Among 9 films that contain selenium, the search looks for one with an ionisation energy of 5.845 eV (within 0.040 eV). Each candidate is calculated separately with LDA in CP2K. Structural relaxation was done beforehand with PBEsol, and the values here were calculated on those structures. Listed below is the band gap for each candidate, known from calculations carried out earlier.

| candidate | crystal structure | film | band gap (eV) |
|---|---|---|---|
| Pb5Se2S3(11-20) | R-3m | 8.5 Å | 1.029 |
| Pb5Te2Se2S(010) | R3m | 4.4 Å | 1.299 |
| Zn4SeS3(010) | Cm | 9.6 Å | 2.336 |
| Zn2Hg3Te4Se(11-20) | R3m | 6.6 Å | 1.208 |
| Zn3CdHgSe5(100) | Imm2 | 4.1 Å | 1.768 |
| SnPb2Se3(11-20) | P-3m1 | 8.5 Å | 0.689 |
| ZrSe2(100) | P2_1/c | 12.8 Å | 0.291 |
| MgZnSe2(11-20) | R3m | 6.1 Å | 2.173 |
| Ge5Te2Se2S(010) | Cm | 8.0 Å | 0.706 |

For films that contain selenium, the band gap and the ionisation energy have mostly risen together in earlier results. Those with a larger band gap tend to have a higher ionisation energy, and this guides the choice.

The search starts with Zn4SeS3(010), whose ionisation energy turns out to be 6.050 eV. To bring the result down, the search picks a crystal with a smaller band gap: MgZnSe2(11-20) (2.173 eV). It gives 5.899 eV. Too high, so the next choice is Zn3CdHgSe5(100), whose band gap is smaller (1.768 eV). The result is 5.542 eV. The search ends here without a match. Judging by the results so far and by the rule that guided the search, the wanted crystal should have a band gap between 1.768 eV and 2.173 eV, but none of the untried candidates lies in that range. The closest result was that of MgZnSe2(11-20), at 5.899 eV.